**Crystals that contain nitrogen and their minimum direct gaps: finding the one we needed**

Here the task was to find, among 11 crystals that contain nitrogen, a crystal with a minimum direct gap of 2.283 eV (tolerance 0.090 eV). We worked through them one by one with HSEsol calculations in the unnamed code. Before any of this, the crystal structures had been relaxed with PBEsol.

The mean atomic mass of every candidate was already known and was listed as follows.

```
candidate  structure  mean atomic mass (u)
ScGa2BN4          Cm                  31.4
KBeN            Cmce                  20.7
Y2InN3         P-3m1                  55.8
Y3AlN4          R-3m                  43.7
YSc2Ga2N5      I-4m2                  38.8
InN         wurtzite                  64.4
Sc3AlN4        P-6m2                  27.2
Al2In3N5        Imm2                  46.8
GaIn2N3         Imm2                  56.9
Ga2InBN4          Cm                  40.1
MgSnN2          P3m1                  42.8
```

Among crystals that contain nitrogen, earlier results showed a higher mean atomic mass mostly going with a smaller minimum direct gap, and that guided which candidate we picked.

Our first calculation was for ScGa2BN4 and gave a minimum direct gap of 3.287 eV. The value was too high. Next came Y3AlN4, a crystal with a higher mean atomic mass (43.7 u), and it gave 2.087 eV. The linear estimate from the last two results gave a mean atomic mass of about 41.7 u for the target. Nearest among the rest was MgSnN2, at 42.8 u, with a result of 0.661 eV. This time the rule of thumb failed. MgSnN2 took us further from the target, so the mean atomic mass was not all that counted. We kept going. Since the result was below the target, we moved to a lower mean atomic mass and took YSc2Ga2N5 (38.8 u), which gave 2.949 eV. From the last two results, a straight line gave about 40.0 u as the mean atomic mass to aim for. Among the remaining crystals Ga2InBN4 was closest, at 40.1 u, and it gave 2.251 eV. This was the crystal we wanted, so we stopped there.